This section searches 9 crystals of three elements for a crystal with a mean nearest-neighbour distance of 2.115 Å, allowing a deviation of 0.030 Å. Calculations with r2SCAN+SOC in the unnamed plane-wave code are carried out for one candidate after another. The table lists each candidate together with its mean atomic mass, which is already known.

```
candidate  structure  mean atomic mass (u)
SiGe5Sn6          Cm                  92.0
TaNbN2          Pmma                  75.5
TaNbBi2           Cm                 173.0
Nb4V2C3        P-3m1                  56.6
ZnWN2       P6_3/mmc                  69.3
ScCuTe2        I-42d                  90.9
Y3Zn2Pd       P4/mmm                  84.0
TiTaCu2        P-6m2                  89.0
HfTiN2          R-3m                  63.6
```

Earlier results for crystals of three elements indicate that the mean atomic mass and the mean nearest-neighbour distance mostly rise together. Candidates with a higher mean atomic mass are therefore expected to have a larger mean nearest-neighbour distance.

1. The first candidate is Y3Zn2Pd, whose mean nearest-neighbour distance comes out as 3.048 Å.
2. Because the last result is too high, the search moves to a crystal with a lower mean atomic mass, namely Nb4V2C3 (56.6 u). The result is 2.129 Å.

That result is within the tolerance, so this is the crystal that was sought.